Which of the 15 films with (11-20) faces reaches an ionisation energy of 5.28 eV, within 0.08 eV? The candidates are calculated in turn with HSE06, using VASP 6.6.1. The crystal structures had been relaxed with PBE before these calculations. The following table gives the band gap of the candidates, as obtained in earlier calculations.

| candidate | crystal structure | film | band gap (eV) |
|---|---|---|---|
| In6BiSb3As2(11-20) | – | 7 Å, As at the surface | 0.800 |
| Mg2AsI(11-20) | R3m | 4.4 Å | 2.567 |
| AlGaInAs3(11-20) | P3m1 | 8.3 Å | 1.813 |
| GeSnTeSe(11-20) | R3m | 8.5 Å | 1.174 |
| Al5AsP4(11-20) | R3m | 7.8 Å | 2.042 |
| AlGa2SbAs2(11-20) | P3m1 | 8.4 Å | 1.570 |
| PbSb2O6(11-20) | P-31m | 10.8 Å | 3.535 |
| CdPbTeSe(11-20) | R3m | 4.4 Å | 2.728 |
| Cs2O(11-20) | R-3m | 4.3 Å | 1.482 |
| SiGe3(11-20) | P3m1 | 8.0 Å, H-capped | 2.056 |
| Al4C3(11-20) | R-3m | 6.7 Å | 2.236 |
| Al3AsP2(11-20) | P3m1 | 5.9 Å | 1.034 |
| GaInAsP(11-20) | R3m | 4.1 Å | 2.496 |
| MgCd2O3(11-20) | P3m1 | 3.5 Å | 3.067 |
| Na3BrCl2(11-20) | P-6m2 | 6.0 Å | 5.145 |

Since earlier results for films with (11-20) faces show that a larger band gap mostly comes with a higher ionisation energy, the candidates are chosen with this in mind.

1. Starting with GaInAsP(11-20), the ionisation energy is found to be 5.80 eV.
2. The result exceeds the target. The next candidate therefore has a smaller band gap: Al5AsP4(11-20) (2.042 eV), which gives 6.13 eV.
3. For Al5AsP4(11-20), the value moved away from the target, contrary to the rule of thumb. Evidently the band gap does not decide the outcome alone, and the search goes on. Since the value lies above the target, GeSnTeSe(11-20) follows, with its smaller band gap of 1.174 eV. It yields 5.04 eV.
4. The last two results indicate, by a linear estimate, a band gap of roughly 1.365 eV. Among those left, Cs2O(11-20) with 1.482 eV is nearest, and its result is 2.65 eV.
5. The result for Cs2O(11-20) moved away from the target, against the rule of thumb, so the band gap is not all that counts. The search continues. Since the value lies below the target, AlGaInAs3(11-20) follows, with its larger band gap of 1.813 eV. It yields 5.52 eV.
6. A straight line through the last two results puts the target at a band gap of about 1.785 eV. Of the remaining candidates, AlGa2SbAs2(11-20) comes nearest (1.570 eV), and it gives 5.34 eV.

The result falls within the tolerance, and the search among the crystals stops here after six runs.